The question is at which share of Zr replaced by Hf the mean nearest-neighbour distance of BaZrO3 (cubic perovskite) reaches 2.2336 Å, within 0.0010 Å. This is answered by calculations with LDA in VASP 6.6.1. The available settings are limited to 0, 25, 50 and 75 %.

A first calculation was made at 0 %, giving 2.2528 Å.
The first run was made at an extreme of the available settings, and its result was too high. Only settings on one side therefore remain, so 50 % was tried next. This gave 2.2371 Å.
The change was in the right direction but too small, so the next run was made further on, at 75 %. This gives 2.2334 Å.
The target of 2.2336 Å is thus met within tolerance, and the search stops here.

For reference, the complete set of runs is given below, in the order in which they were performed.

| share replaced (%) | mean nearest-neighbour distance (Å) |
|---|---|
| 0 | 2.2528 |
| 50 | 2.2371 |
| 75 | 2.2334 |